### Selecting among crystals of space group Fm-3m by their Fermi velocity

Among 16 crystals of space group Fm-3m, we look for one with a Fermi velocity of 2.677 ×10⁵ m/s, within 0.300 ×10⁵ m/s, calculating the Fermi velocity with PBEsol in CP2K 2026.2 for one candidate at a time.

For guidance we list the known mean atomic mass of each candidate:

| candidate | mean atomic mass (u) |
|---|---|
| Mo3Si | 79.0 |
| In3Ge | 104.3 |
| Ru3Si | 82.8 |
| VW3 | 150.6 |
| V3Mo | 62.2 |
| TiW3 | 149.8 |
| V3W | 84.2 |
| VMo3 | 84.7 |
| AlFe3 | 48.6 |
| Au3Bi | 200.0 |
| W3Mo | 161.9 |
| Os3Si | 149.7 |
| Fe3Sn | 71.6 |
| TiMo3 | 83.9 |
| TaW3 | 183.1 |
| Sr3Ga | 83.1 |

For crystals of space group Fm-3m, earlier results indicate that the Fermi velocity is mostly higher where the mean atomic mass is higher. We rely on this when choosing candidates.

Calculating In3Ge first, we find a Fermi velocity of 12.095 ×10⁵ m/s. Being above the target, this calls for a candidate with a lower mean atomic mass. AlFe3, at 48.6 u, gives 2.615 ×10⁵ m/s. The result falls within the tolerance, so this is the crystal the search was after.